# Finding the biaxial strain in the (0001) plane that gives GeC5 (P3m1) a chosen density

Using GPAW 26.7.0 with r2SCAN, we search for the biaxial strain in the (0001) plane at which the density of GeC5 (P3m1) equals 4.664 g/cm³ to within 0.020 g/cm³. For this question, results are available only for -1.2, 0, +1.2 and +2.4 %.

At 0 %, the first calculation yields 4.755 g/cm³. We know that stretching a crystal usually lowers its density. With the current value too high, this points to +2.4 % as the next setting, and the run there gives 4.557 g/cm³. A straight line through the last two runs reaches the target at about +1.1 %. The nearest setting available is +1.2 %, which gives 4.654 g/cm³. The result is within the tolerance of the target value, so no further runs are needed. In total the search took three runs.

To close, the runs are set out below in the sequence in which they were done.

```
strain (%)  density (g/cm³)
0                     4.755
2.4                   4.557
1.2                   4.654
```